Goal: an entropy at 298 K of 29.58 J/(K·mol of atoms) (within 0.40 J/(K·mol of atoms)) for MgS (rock salt), reached by changing the share of S replaced by Se. Calculations were done with PBEsol in VASP 6.6.1. Calculations could be set up at 0, 50, 75 and 100 % and at no other settings.

At 0 %, the first calculation gave 25.16 J/(K·mol of atoms).

After the first run at the end of the range gave too low a value, the only settings left were on one side of it. We ran 75 % next. The result was 31.46 J/(K·mol of atoms).

A straight line through the last two runs reached the target at about 53 %. The nearest available setting was 50 %, which gave 29.56 J/(K·mol of atoms).

With that, the target was met and the search was closed.